### Pressure and the lattice parameter a of Ti6GaSb (P-6m2)

The aim is to find the pressure at which the lattice parameter a of Ti6GaSb (P-6m2) reaches 5.7651 Å, within 0.0070 Å. Calculations with PBE in GPAW are used to answer this. Runs can be carried out at 0, 2.5, 5, 7.5 and 10 GPa, and at no other settings.

A first calculation is made at 0 GPa and gives 5.8008 Å.
Given that pressure usually shortens the lattice parameters, and that the present value is too high, the setting 2.5 GPa follows. Its result is 5.7619 Å.
The result is close enough to the target value of 5.7651 Å, so the search ends after two runs.
From interpolation between the runs, a value of exactly 5.7651 Å is expected at about 2.29 GPa.